The task is to find, among 11 crystals of space group I4/mmm, a crystal whose volume per atom is 19.096 Å³ within 0.300 Å³. I run LDA in GPAW for one candidate after another.

The mean atomic mass is known for all candidates. The table below shows it.

| candidate | mean atomic mass (u) |
|---|---|
| Li2CN2 | 10.8 |
| Ag2Se | 98.2 |
| TlCu2Se2 | 97.9 |
| LaCu2Ge2 | 82.3 |
| VSi2 | 35.7 |
| Pt | 195.1 |
| CaPd2Ge2 | 79.6 |
| Bi2TeO2 | 115.5 |
| Cu3Pt | 96.4 |
| CaRu2As2 | 78.4 |
| C | 12.0 |

Among crystals of space group I4/mmm, earlier results show that a higher mean atomic mass mostly comes with a larger volume per atom. So I use the mean atomic mass to decide which candidate to try. The first candidate is VSi2, and its volume per atom comes out as 12.323 Å³. Too low. The next candidate should have a higher mean atomic mass, so I pick Bi2TeO2 (115.5 u), which gives 19.281 Å³. This is the crystal I was looking for, so the search ends after two runs.